Calculations with PBEsol, carried out in the unnamed code, are used to find the thickness of a film with (11-20) faces that brings the minimum direct gap of GaInF6 (R-3) to 3.9 eV, within 0.1 eV. The data cover the settings 5.2, 7.8, 10.3 and 12.9 Å and no others.

A first calculation at 10.3 Å returns 3.3 eV. The result falls short of the target. To find the direction, a second run follows at 7.8 Å and yields 3.4 eV. The direction was right but the step too small. At 5.2 Å, further on, the result is 3.9 eV. That result meets the target of 3.9 eV within the tolerance, so no further runs are needed.